# Steering the transverse strain of CoNiSi4 (P4/mmm) with the strain along [001] under uniaxial stress

This search looks for the strain along [001] under uniaxial stress that gives CoNiSi4 (P4/mmm) a transverse strain of -0.607 %, within 0.060 %. Each run is a calculation with PBE in VASP 6.6.1. The calculations could be run only at -1.5, -0.75, +0.75 and +1.5 %.

A first run at -1.5 % returns 0.586 %. So far the value is too high. Physics tells us that a crystal that is stretched in one direction usually shrinks across it. That points the search toward -0.75 %. The run there gives 0.296 %. Following a straight line through the last two points leads to about +1.59 %. The nearest setting on offer is +1.5 %, and it yields -0.578 %. That counts as a match for -0.607 %. The search stops after three runs.